Which of 11 films with (100) faces that contain fluorine has a surface energy of 0.888 J/m², within 0.010 J/m²? To answer this, the surface energy of one candidate after another is calculated with PBEsol in Quantum ESPRESSO.

The mean nearest-neighbour distance of each candidate is already known from earlier calculations and is listed in the table below.

```
candidate          crystal structure    film  mean nearest-neighbour distance (Å)
PdF4(100)                     I4_1md  13.2 Å                                 1.90
Ba2Mn2Se2OF2(100)             I4/mmm   4.2 Å                                 2.40
YTeF(100)                     P4/nmm  12.2 Å                                 2.52
SrBrF(100)                    P4/nmm  10.5 Å                                 2.65
Li2CrF6(100)                P4_2/mnm   6.9 Å                                 1.79
LaTeF(100)                    P4/nmm  10.6 Å                                 2.65
MgFeF4(100)                     Cmmm  10.0 Å                                 1.98
BaIF(100)                     P4/nmm  13.8 Å                                 2.90
CoF2(100)                     rutile  11.5 Å                                 1.96
Mg3Br4F2(100)                 I4/mmm   7.7 Å                                 2.26
SrZnNF(100)                   P4/nmm   7.3 Å                                 2.15
```

Among films with (100) faces that contain fluorine, a larger mean nearest-neighbour distance has mostly gone together with a lower surface energy in earlier results, and the search uses this as a guide.

The first candidate is SrZnNF(100), and its surface energy comes out as 0.642 J/m². The value is below the target. The next candidate therefore has a smaller mean nearest-neighbour distance: Li2CrF6(100), at 1.79 Å, gives 0.894 J/m². This crystal is therefore the one that was looked for, and the search ends here.